For Ga3Se3N (P-62m), we ask which pressure gives a mean nearest-neighbour distance of 2.0510 Å, with a tolerance of 0.0008 Å, and answer it with PBE+D3(BJ) runs in VASP 6.6.1. Runs can be performed at 0, 1.5, 3 and 4.5 GPa, but not at any intermediate setting.

Starting at 0 GPa, we obtain 2.0585 Å.

The value we have is too high, and pressure usually brings the atoms closer together. This places the next run at 1.5 GPa, which returns 2.0510 Å.

This matches the target of 2.0510 Å within the tolerance, so the search ends.